Among 12 crystals that contain silicon, we look for a density of 5.4 g/cm³ within 0.2 g/cm³, calculating one candidate after another with PBEsol in VASP. The table below lists the mean atomic mass of each candidate, which is already known:

| candidate | structure | mean atomic mass (u) |
|---|---|---|
| SrSi2Sn2 | P-3m1 | 76.2 |
| ZnAu2SiSe2S2 | C2 | 88.7 |
| Co2Ni2SiGe3 | Pm | 60.2 |
| Si2Sn | P6/mmm | 58.3 |
| TiSi2O6 | C222 | 22.2 |
| SiSnAs2 | I-42d | 74.2 |
| TiPdSi4 | Amm2 | 44.4 |
| SiSnPbC | Pmm2 | 91.5 |
| Si5Sn3 | Pmm2 | 62.1 |
| Si3Bi4 | P-43m | 131.5 |
| TiSiN2O | Cc | 24.0 |
| Mg8SiSn3 | Pm-3m | 48.2 |

Among crystals that contain silicon, a higher mean atomic mass has mostly gone with a higher density in earlier results, and the search uses this as a guide.

First, Si5Sn3: the result is 4.1 g/cm³. To raise the value, the next candidate has a higher mean atomic mass. This is ZnAu2SiSe2S2 at 88.7 u, giving 6.8 g/cm³. The straight line through the last two results reaches the target at a mean atomic mass of about 74.9 u. Next is SiSnAs2, whose mean atomic mass of 74.2 u is nearest, and the result is 5.3 g/cm³. That meets the target of 5.4 g/cm³ within the tolerance. The search ends here, after three runs.